The aim is to find, among 8 crystals that contain antimony, a crystal whose minimum direct gap comes to 0.40 eV within 0.02 eV. The minimum direct gap of one candidate at a time is calculated with r2SCAN+D3(BJ) in the unnamed plane-wave code. The crystal structures used here had already been relaxed with PBE+D3(BJ) before these calculations were run. The following table lists the candidates together with their mean atomic masses, which were available beforehand.

```
candidate          mean atomic mass (u)
BiSbS3 (Cm)                        85.4
Sb4Te3Se3 (Pm)                    110.7
Bi3SbTe5Se (Cm)                   146.6
BiSb3Te3Se3 (Pm)                  119.4
BiSbSe3 (Cm)                      113.5
BiSb3Te2Se3S (Cm)                 109.8
BiSbS3 (C2/m)                      85.4
InSb3Te2Se3S (Cm)                 100.4
```

For crystals that contain antimony, earlier results show that the mean atomic mass and the minimum direct gap mostly move in opposite directions, with a higher mean atomic mass usually meaning a smaller minimum direct gap. This pattern guided which candidates were tried.

For BiSb3Te2Se3S, the first crystal tried, the result is 0.54 eV.

The result is too high. A crystal with a higher mean atomic mass is chosen next, namely BiSb3Te3Se3, with 119.4 u, and the calculation gives 0.30 eV.

According to a linear estimate based on the last two results, a mean atomic mass of about 115.4 u should meet the target. Of the remaining candidates, BiSbSe3 lies closest at 113.5 u, and the calculation returns 0.40 eV.

This crystal is therefore the one the search was looking for, found after three runs.